Calculations with PBEsol in Quantum ESPRESSO were used to find the strain along [110] under uniaxial stress at which In2Au (antifluorite) has a uniaxial stress of 0.63 GPa, within 0.10 GPa. Runs can be performed at -2, -1, +1 and +2 %, and at no other setting.

The initial run at −2 % resulted in −1.25 GPa.

So far the result is too low. It is known that more stretching needs more tensile stress. The search therefore moves to +1 %. There the value is 0.68 GPa. This lies within the tolerance of the target value. No further runs are needed.